The question is which biaxial strain in the (11-20) plane brings the band gap of In2O3 (R-3c) to 1.09 eV within 0.01 eV. It is answered by runs with LDA in CP2K. Results can be obtained at -1.5, -0.75, 0, +0.75 and +1.5 % only.

The first run, at -0.75 %, gives 1.13 eV.
The result lies above the target. The direction is not yet known from a single run. A second run at 0 % gives 1.09 eV.
This is within the tolerance of the target. The search ends with two runs in total.